Using PBE in the unnamed plane-wave code, we look through 13 films with (11-20) faces that contain tin one by one for an electron affinity of 3.43 eV, within 0.04 eV.

The band gap of each candidate is already known from earlier calculations and is listed below.

```
candidate,crystal structure,film,band gap (eV)
CdSnTe3(11-20),R3m,4.4 Å,1.085
SiGe4Sn(11-20),P3m1,"4.1 Å, H-capped",1.751
RbTlSnF6(11-20),P3m1,12.4 Å,4.877
Si3Ge2Sn2C3(11-20),R3m,3.6 Å,0.758
Si2Sn(11-20),P3m1,"6.2 Å, H-capped",1.476
SnPbSe2(11-20),R-3m,8.7 Å,0.967
SnC(11-20),P3m1,3.6 Å,0.327
Si2GeSnC2(11-20),P3m1,7.1 Å,0.148
Si2GeSn(11-20),R3m,"4.1 Å, H-capped",2.033
Si3GeSn2C4(11-20),P3m1,3.4 Å,0.895
Ge3Sn(11-20),R3m,"4.2 Å, H-capped",1.536
Ge2Sn3C(11-20),P3m1,4.1 Å,0.423
Sn2SeS(11-20),R-3m,4.2 Å,1.333
```

Among films with (11-20) faces that contain tin, a larger band gap has mostly gone with a smaller electron affinity in earlier results. We use this to choose the next candidate.

Starting with CdSnTe3(11-20), the result is 3.95 eV. Too high, then, so we look for a larger band gap and pick Si2GeSn(11-20) (2.033 eV). The result is 3.00 eV. From a straight line through the last two results, the band gap we want is about 1.604 eV. The nearest remaining candidate is Ge3Sn(11-20) (1.536 eV), giving 3.41 eV. That makes this the crystal we were after, and the search is complete.